Screening crystals of four elements for a target formation energy

Task: find which of 11 crystals of four elements has a formation energy of -3.4674 eV/atom, within 0.1000 eV/atom. Formation energy is calculated one candidate at a time with r2SCAN in VASP.

Known mean atomic mass for all candidates is listed below.

<table>
<tr><th>candidate</th><th>structure</th><th>mean atomic mass (u)</th></tr>
<tr><td>Zr2TiPtSi4</td><td>Pm</td><td>67.2</td></tr>
<tr><td>ScInCdO4</td><td>R3m</td><td>48.0</td></tr>
<tr><td>BaZrAl2O6</td><td>R32</td><td>37.9</td></tr>
<tr><td>BeHg2PbTe4</td><td>R3m</td><td>141.0</td></tr>
<tr><td>MgHfTiO5</td><td>Amm2</td><td>41.3</td></tr>
<tr><td>La2ScAlO6</td><td>I4/m</td><td>44.6</td></tr>
<tr><td>MgIn4CdSe8</td><td>F-43m</td><td>87.7</td></tr>
<tr><td>HfTiMo2N4</td><td>Pmm2</td><td>59.3</td></tr>
<tr><td>Sr2TiSnO6</td><td>P4/mmm</td><td>43.8</td></tr>
<tr><td>Sr6SiGeO2</td><td>P4/mmm</td><td>65.8</td></tr>
<tr><td>Cu4SiSn3P8</td><td>C2</td><td>55.4</td></tr>
</table>

Among crystals of four elements, a higher mean atomic mass has mostly gone with a higher formation energy in earlier results. The search uses this to choose candidates.

The first candidate is Zr2TiPtSi4, with a formation energy of -0.6729 eV/atom. MgHfTiO5 follows, chosen for its lower mean atomic mass of 41.3 u. Result: -3.4804 eV/atom. This is close enough to -3.4674 eV/atom. The crystal sought has been found after two runs.